Objective: a density of 4.587 g/cm³ ± 0.004 g/cm³ for Zn2Cd3S5 (R3m), reached by adjusting the strain along [11-20] under uniaxial stress. Method: Stillinger-Weber, run in LAMMPS 22 Jul 2025. No settings other than -2, -1, 0, +1 and +2 % can be run.

A first run at 0 % gives a value of 4.608 g/cm³.

The result so far is too high, and stretching a crystal usually lowers its density. On that basis the search continues with +1 %, which returns 4.587 g/cm³. This is within tolerance of the target, and the search ends.